Search among films that contain cadmium for a crystal with a prescribed work function

The aim was to identify, among 11 films that contain cadmium, a crystal whose work function equals 5.32 eV to within 0.05 eV. Calculations at the PBEsol level were run with GPAW for one candidate at a time.

The mean nearest-neighbour distance of each candidate is known from earlier calculations and is listed below.

| candidate | crystal structure | film | mean nearest-neighbour distance (Å) |
|---|---|---|---|
| CaLaCd2(110) | Heusler | 5.4 Å | 3.18 |
| LiCd(111) | – | 8 Å, Cd at the surface | 2.79 |
| Li3Cd(110) | Fm-3m | 7.0 Å | 2.76 |
| CdCoF4(010) | Cmmm | 13.9 Å | 2.06 |
| MnCdCoSi(110) | P4mm | 3.9 Å | 2.44 |
| LiCdAg2(110) | Heusler | 4.6 Å | 2.80 |
| CdGeTe2(100) | – | 12 Å, Cd at the surface | 2.87 |
| Zn3CdPt2(001) | – | 7 Å, Cd at the surface | 2.53 |
| Cd3Ni2Ag3(111) | – | 9 Å, Cd at the surface | 2.71 |
| AlCd(10-10) | R-3m | 3.4 Å | 2.72 |
| Zr3Cd(111) | Cu3Au type | 10.1 Å | 3.02 |

Since, for films that contain cadmium, a larger mean nearest-neighbour distance has mostly been accompanied by a smaller work function in earlier results, candidates are chosen with this in view. The calculations began with AlCd(10-10), whose work function came out as 4.28 eV. A result below the target was obtained, so CdCoF4(010) was selected, having a smaller mean nearest-neighbour distance of 2.06 Å. The calculation gave 5.32 eV. The target of 5.32 eV is thus met within the tolerance, and the search is concluded after two runs.